Task: find the biaxial strain in the (001) plane at which SrTiO3 (I4/mcm) has a minimum direct gap of 2.16 eV, within 0.01 eV. The runs use PBEsol in Quantum ESPRESSO. The choice of setting is limited to -3, -2, -1 and 0 %.

The calculation at 0 % comes first. It gives 1.98 eV. Run one used an end setting and came out too low. That leaves settings on one side only. Next is -1 %, which gives 2.06 eV. From the last two runs, a straight line puts the target at about -2.2 %. The nearest setting is -2 %. There we get 2.15 eV. This is within the tolerance of the target value. We stop here after three runs.